Target for HfVSe4 (Pc): a volume per atom of 21.28 Å³, within 0.03 Å³. I vary the biaxial strain in the (001) plane and calculate each setting with PBEsol in VASP 6.6.1. My calculations are restricted to -0.75, 0, +0.75 and +1.5 %, so the answer has to come from those runs.

I start at 0 %, which gives 21.47 Å³. The value so far is too high. Since stretching a crystal usually gives it more volume, I moved to −0.75 %, which gives 21.30 Å³. Close enough to 21.28 Å³. I stop the search after two runs.